We search 10 crystals that contain tantalum for a crystal with a maximum zone-centre phonon frequency without LO shift of 208.08 cm⁻¹, accepting deviations up to 20.00 cm⁻¹. Each candidate is calculated separately with r2SCAN in the unnamed code.

The candidates are listed below together with their mean atomic mass, which is known beforehand.

| candidate | structure | mean atomic mass (u) |
|---|---|---|
| Zr2TaC2N | P-3m1 | 67 |
| TaIrGe | half-Heusler | 149 |
| TaAl2Ru3 | P4/mmm | 90 |
| Ta2AlRu | I4/mmm | 122 |
| HfTa2C3 | P-3m1 | 96 |
| Ta2SiGe | Pmmm | 116 |
| ZrTaN2 | P-6m2 | 75 |
| Ba2TaBiO6 | I4/m | 76 |
| Ta2O5 | I4/mmm | 63 |
| ZrHf2TaN4 | I-4m2 | 86 |

In earlier results for crystals that contain tantalum, those with a higher mean atomic mass have mostly shown a lower maximum zone-centre phonon frequency without LO shift, and the selection of candidates relies on this.

We begin with HfTa2C3, and the calculation gives 656.28 cm⁻¹. Because the last result is too high, we move to TaIrGe, whose mean atomic mass of 149 u is higher. The calculation yields 208.38 cm⁻¹. Since the value falls inside the tolerance, the search ends here with this crystal as the one sought.